# The search for a given substitution energy among sulfur-doped crystals

Calculations with r2SCAN in the unnamed code are used to find, among 11 sulfur-doped crystals, a crystal with a substitution energy of 1.48 eV, within 0.20 eV. The candidates are treated one at a time.

Earlier calculations provide the change in volume per atom for every candidate. These values are collected below.

| candidate | crystal structure | defect | change in volume (%) |
|---|---|---|---|
| BaCu4As2 | R-3m | S-doped, cell of 28 atoms | -0.7 |
| PbSe | rock salt | S-doped, cell of 32 atoms | -0.6 |
| LuVO4 | I4_1/amd | S-doped, cell of 36 atoms | 2.9 |
| KCdSb | P4/nmm | S-doped, cell of 24 atoms | -0.5 |
| Cu2ZnSnSe4 | I-4 | S-doped, cell of 40 atoms | -0.8 |
| Si6GeC5 | Cm | S-doped, cell of 36 atoms | 3.6 |
| TiZn3AgP4 | P-43m | S-doped, cell of 36 atoms | 0.1 |
| Si2GeN4 | Imma | S-doped, cell of 28 atoms | 5.3 |
| SiSn | Pmma | S-doped, cell of 32 atoms | -2.2 |
| KNbO3 | P4mm | S-doped, cell of 40 atoms | 3.5 |
| Zr5Sn2C3 | R-3m | S-doped, cell of 30 atoms | 1.9 |

Among sulfur-doped crystals, a larger change in volume per atom has generally been found to accompany a higher substitution energy in earlier results. The selection of candidates is guided accordingly. The calculation for S-doped SiSn, taken first, gives -0.78 eV. To raise the result, a candidate with a larger change in volume per atom is selected, namely S-doped TiZn3AgP4 (0.1 %). It yields -1.84 eV. With S-doped TiZn3AgP4, the result diverged from the target in spite of the rule of thumb, which suggests that more than the change in volume per atom is involved. Since the result falls short of the target, the next candidate is chosen with a larger change in volume per atom. This is S-doped Si6GeC5, with a change in volume per atom of 3.6 %, and its calculation yields 1.35 eV. This crystal is therefore the one that was sought, and the search ends after three runs.